We look for the pressure that gives P4S5 (P2_1/m) a lattice parameter b of 10.5783 Å, within 0.0300 Å, using rev-vdW-DF2 calculations in VASP 6.6.1. The available runs cover 0, 1, 2 and 3 GPa and nothing in between.

At 0 GPa, the first calculation yields 10.8322 Å. So far the result is too high, and pressure usually shortens the lattice parameters. That points the search toward 2 GPa, where the value becomes 10.4102 Å. Drawing a straight line through the last two points puts the target near 1.2 GPa. The closest setting we can use is 1 GPa, and it yields 10.5874 Å. This lies close enough to the target to end the search.

Listed below, in order of execution, are the runs that the text has just walked through.

| pressure (GPa) | b (Å) |
|---|---|
| 0 | 10.8322 |
| 2 | 10.4102 |
| 1 | 10.5874 |